At which shear strain between [010] and [001] does the minimum direct gap of Ge3TeSeS (Cm) reach 0.591 eV, within 0.006 eV? We answer this with PBE calculations in VASP 6.6.1. The settings available for the runs are 0, +2.25, +4.5 and +6.75 %, and no others.

First setting: 0 %. Result: 0.607 eV.

The value from the first run, made at the extreme setting, is too high. With only one direction left, we take +2.25 % next. The result is 0.593 eV.

This is within the tolerance, so the search ends here.